We want the density of CrAs (Pnma) to equal 6.699 g/cm³, within 0.010 g/cm³. The setting we vary is the biaxial strain in the (100) plane. Each run is a PBE calculation in the unnamed code. Only the following settings can be chosen for a run: -2.4, -1.6, -0.8 and 0 %.

First we try 0 %. We obtain 6.617 g/cm³. The current value is too low. Here the physics helps, since stretching a crystal usually lowers its density. The next setting is therefore -1.6 %. It gives 6.777 g/cm³. A linear estimate from the last two runs points to about -0.82 %. We cannot use that exact value. The closest setting is -0.8 %, and it gives 6.704 g/cm³. That is what we wanted. The target of 6.699 g/cm³ is reached within the tolerance, and the search ends after three runs.